At which share of Tl replaced by In does the lattice parameter c of TlS (I4/mcm) reach 6.89 Å? We allow a tolerance of 0.01 Å and find the answer with r2SCAN calculations in GPAW 26.7.0. To answer this, we work with a short list of settings: 0, 25, 50, 75 and 100 %. No other settings can be used for the runs.

The search starts at 50 %, where the result is 6.76 Å. We are too low so far. A single run does not show which way to go, so a second run at 100 % is needed. It gives 6.60 Å.

A linear estimate from the last two runs puts the target at about 9 %. The nearest setting we can use is 0 %, which gives 6.89 Å. Because this is within the tolerance, the search is finished after three runs.